## The biaxial strain in the (100) plane needed for a set density of Ca2SiO4 (I4/mmm)

For Ca2SiO4 (I4/mmm), find the biaxial strain in the (100) plane that gives a density of 3.831 g/cm³, within 0.008 g/cm³. Method PBEsol, program Quantum ESPRESSO. Choice of setting is restricted to -1, 0, +1 and +2 %.

At 0 % the result is 3.882 g/cm³.

Value too high. Because stretching a crystal usually lowers its density, the search moves to +1 %. Result: 3.832 g/cm³. That meets the target of 3.831 g/cm³ within tolerance after two runs. Search complete.